To find the biaxial strain in the (001) plane at which the band gap of PbO (P4/nmm) comes to 1.392 eV (within 0.006 eV), I ran rev-vdW-DF2 calculations in Quantum ESPRESSO 7.5. As for the grid, it covers 0, +0.75, +1.5 and +2.25 % and nothing in between, since no other settings could be run.

At +2.25 %, the first calculation comes out at 1.425 eV. With the first run at the end of the range already too high, the search could only move one way. Running +1.5 % gave 1.389 eV.

That matches 1.392 eV within tolerance, so the search is done. Between the runs, an interpolation puts exactly 1.392 eV at roughly +1.562 %.